We search 11 crystals that contain selenium for a band gap of 0.183 eV, within 0.040 eV, calculating one candidate at a time with PBE in VASP.

Earlier calculations give the formation energy of each candidate:

```
candidate       structure  formation energy (eV/atom)
PdSeS               P2_13                     -0.2113
Zn4Te2SeS            Pmm2                     -0.5665
Zn4Hg4Te3SeS4        P3m1                     -0.3523
Pb2TeSe              P3m1                     -0.3802
ZnCdSeS        I2_12_12_1                     -0.6785
In2CdTe2Se2          Ama2                     -0.4560
Zn4Te3Se              R3m                     -0.5069
GaInCdSe4             I-4                     -0.6009
MnCoTeSe             P3m1                     -0.1215
GaInSe2              P2/m                     -0.3975
BaTiH2Se2            Pmm2                     -0.8384
```

Within crystals that contain selenium, earlier results link a higher formation energy to a smaller band gap in most cases. This points the search to the next candidate.

First comes Zn4Te2SeS, whose band gap is 0.866 eV. Too high. The next candidate should have a higher formation energy, so we take Zn4Hg4Te3SeS4 (-0.3523 eV/atom). Its result is 0.000 eV. A straight line through the last two results puts the target at a formation energy of about -0.3976 eV/atom. Of the remaining candidates, GaInSe2 comes nearest, with -0.3975 eV/atom, and it gives 0.000 eV. To raise the result, we choose In2CdTe2Se2, whose formation energy of -0.4560 eV/atom is lower. The calculation gives 0.204 eV. That settles the search: this crystal is the one wanted.